Task: find which of 12 crystals of space group Pm that contain oxygen has a density of 6.8 g/cm³, within 0.1 g/cm³. Density is calculated one candidate at a time with SevenNet-l3i5 in SevenNet. Candidates and their mean atomic mass, known beforehand:

| candidate | mean atomic mass (u) |
|---|---|
| MgCd3O4 | 53.19 |
| La2YAlO6 | 48.97 |
| La3LuO6 | 68.77 |
| LaLuY2O6 | 58.77 |
| ZrHf2SnO8 | 57.91 |
| Mg2Zn3Cd3O8 | 44.37 |
| Mg3Zn4CdO8 | 35.93 |
| Zr4S5O3 | 47.77 |
| Mg2Ge5SnO8 | 41.15 |
| HfGeSn2O8 | 51.38 |
| Zr2Hf2H7O | 46.87 |
| NbSb2PO10 | 37.67 |

Earlier results for crystals of space group Pm that contain oxygen mostly pair a higher mean atomic mass with a higher density. The next candidate is chosen on that basis. The search starts with La2YAlO6: density is 4.7 g/cm³. The value is too low. LaLuY2O6, whose mean atomic mass is higher at 58.77 u, gives 6.8 g/cm³. That meets the target within the tolerance. This crystal is the one sought, and the search ends here.